## Selection of a crystal with a given transverse speed of sound from crystals of two elements

Target: transverse speed of sound of 4.392 km/s, tolerance 0.090 km/s. Candidates: 10 crystals of two elements. Method: PBEsol. Program: VASP 6.6.1. Calculations are made one candidate at a time. Each candidate is listed with its mean atomic mass, which does not need to be calculated.

```
candidate,mean atomic mass (u)
Ti3Ni2 (P-3m1),52.20
BaPd5 (P6/mmm),111.57
TaNb2 (I4/mmm),122.25
GaN (zinc blende),41.87
Ta2Ag3 (I4/mmm),137.10
Al2S3 (R-3c),30.03
CoW (Pmma),121.39
MoO3 (ReO3 type),35.99
Zr3Tl (Pm-3n),119.51
ReW3 (P4_2/mmc),184.43
```

For crystals of two elements, earlier results indicate that mean atomic mass and transverse speed of sound mostly move in opposite directions: a higher mean atomic mass goes with a lower transverse speed of sound. This relation is used to select candidates. Run 1, TaNb2: 2.041 km/s. Below target. Selecting a lower mean atomic mass: Al2S3, mean atomic mass 30.03 u, result 4.385 km/s. The search is complete: the crystal sought has been identified after two runs.